In this part we want to find the biaxial strain in its plane at which the minimum direct gap of ZnHgBr4 (single layer) reaches 2.25 eV, within 0.01 eV. To answer this we ran calculations with SCAN in VASP. The runs were limited to 0, +1.2, +2.4 and +3.6 %, so no other settings were available to us.

The first run, at 0 %, gives 2.37 eV. The value from the first run, at the extreme setting, was too high. With only one direction left to go, we moved on to +1.2 %. This run gave 2.32 eV. From a straight line through the last two runs we expect the target at about +2.9 %. The nearest setting is +2.4 %, giving 2.28 eV. The linear estimate from the last two runs is about +3.3 %. We used +3.6 %, the nearest available setting, which gives 2.26 eV. This is close enough to 2.25 eV, and we are done after four runs.